The aim is to find, among 11 crystals that contain selenium, a crystal whose transverse speed of sound equals 2.016 km/s to within 0.050 km/s. Candidates are evaluated successively by HSE06 calculations with the unnamed plane-wave code.

The following table gives the volume per atom of the candidates, taken from previous calculations.

```
candidate	structure	volume per atom (Å³)
CdPbSe2	P4/mmm	26.276
CdGeSe2	P4/mmm	22.543
Mg3Te2Se	Immm	24.176
Mg2Cd3Se5	I-4m2	27.909
Ca2GaAgSe4	I-42m	30.300
Al3InSe4	Pm-3m	21.447
MgSe	rock salt	20.404
Ga4Cu2P2Se3S	C2	21.000
Zr2TeSe	Amm2	21.630
Al3CuP2Se2	P-4m2	21.197
Ga2CuPSeS	C222_1	20.467
```

Within crystals that contain selenium, a larger volume per atom has mostly been found together with a lower transverse speed of sound in previous results, and this observation informs which candidate is examined next.

The first candidate is Ca2GaAgSe4, with a calculated transverse speed of sound of 1.344 km/s. This result is too low, so a crystal with a smaller volume per atom is chosen next: CdPbSe2, with a volume per atom of 26.276 Å³. It gives 1.929 km/s. With the result too low, Mg3Te2Se is selected for its smaller volume per atom (24.176 Å³). Its calculated value is 2.784 km/s. Based on the results obtained so far and the rule guiding the search, the desired crystal would be expected to have a volume per atom between 24.176 Å³ and 26.276 Å³. None of the remaining candidates falls within this interval, so the search concludes without a match after three runs. The closest result was that of CdPbSe2, at 1.929 km/s.